The target is a minimum direct gap of 3.016 eV, with a tolerance of 0.100 eV. We compute candidates from 12 crystals that contain sulfur one after the other, using PBE in Quantum ESPRESSO. The structures come from a prior relaxation with PBEsol.

We start from the mean atomic mass, which is known for all candidates:

| candidate | structure | mean atomic mass (u) |
|---|---|---|
| ZnS | zinc blende | 49 |
| CdS | P6_3mc | 72 |
| LaSc2S4Br | P4/mmm | 55 |
| Pb2P2S7 | C2 | 64 |
| MgS | R3m | 28 |
| RbLiS | P4/nmm | 41 |
| Ba3GeS4 | Pm-3m | 77 |
| MgSnPb3S5 | I4mm | 92 |
| Bi2SCl2O | P-4m2 | 89 |
| MgS | wurtzite | 28 |
| Cd4Pb4SeS7 | Cm | 99 |
| Ge5Te2Se2S | Cm | 81 |

Among crystals that contain sulfur, a higher mean atomic mass has mostly gone together with a smaller minimum direct gap in earlier results, and the search makes use of this.

1. For Pb2P2S7, the first candidate, we obtain a minimum direct gap of 1.950 eV.
2. Too low. Next comes RbLiS, with a lower mean atomic mass of 41 u. We obtain 3.073 eV.

For RbLiS the value is 3.073 eV, close enough to 3.016 eV. The search takes two runs.